For AlGa3O6 (Cm), the task is to tune the strain along [010] under uniaxial stress until the transverse strain is -0.49 % to within 0.05 %. The calculations were done with PET-MAD-S 1.6 in UPET. Only -2, -1, +1 and +2 % are available as settings for the runs, so intermediate values can't be checked directly.

Starting at -2 %, the result is 0.55 %. The current value is too high, and a crystal that is stretched in one direction usually shrinks across it. That makes -1 % the sensible next step. It gave 0.28 %.

Drawing a straight line through the last two results puts the target at roughly +1.9 %. The closest available setting, +2 %, gives -0.52 %. That sits within the tolerance of the target, so no further runs are needed. Total: three runs.